## Crystals that contain germanium screened for a target effective hole mass

Which of the 13 crystals that contain germanium reaches an effective hole mass of 2.107 mₑ, within 0.080 mₑ? The candidates are calculated in turn with WC, using SIESTA. The table below lists the band gap of every candidate, taken from earlier calculations.

| candidate | band gap (eV) |
|---|---|
| TlGeI3 (Cmcm) | 1.5 |
| Mg8SiGe3 (Pm-3m) | 0.4 |
| Ge2N2O (Cc) | 2.5 |
| Ti3GeO8 (Immm) | 1.2 |
| Si9Ge (R3m) | 0.4 |
| GeO2 (rutile) | 0.9 |
| Si3GeO8 (Immm) | 3.4 |
| MgGeN2 (I-42d) | 2.5 |
| In2SiGeO7 (Cm) | 2.3 |
| Ge4SnTe4S (R3m) | 0.5 |
| Mg2Ge3Sn3O8 (Pm) | 0.9 |
| Zr2TiGeO8 (I-4) | 3.1 |
| HfTiSiGeO8 (I-4m2) | 2.8 |

Earlier results for crystals that contain germanium show that those with a larger band gap mostly have a larger effective hole mass. This guides the choice of the next candidate.

1. The calculation for Ge2N2O, the first candidate, yields 1.971 mₑ.
2. Too low. We move to a larger band gap and take HfTiSiGeO8, whose band gap is 2.8 eV. The result is 2.136 mₑ.

The result falls within the tolerance, and the search among the crystals stops here after two runs.